The target is a uniaxial stress of 2.1 GPa for GeSn (wurtzite), with a tolerance of 0.2 GPa. The strain along [0001] under uniaxial stress is varied between runs, each calculated with MACE-MPA-0 in MACE 0.3.16. At settings other than -2.4, -1.2, +1.2 and +2.4 %, no runs could be done.

The calculation at +1.2 % serves as a starting point and gives 1.1 GPa.

It is known that more stretching needs more tensile stress. With the current value too low, the search therefore moves to +2.4 %, where the result is 2.0 GPa. The result therefore agrees with the target of 2.1 GPa within the tolerance, and no further run is needed.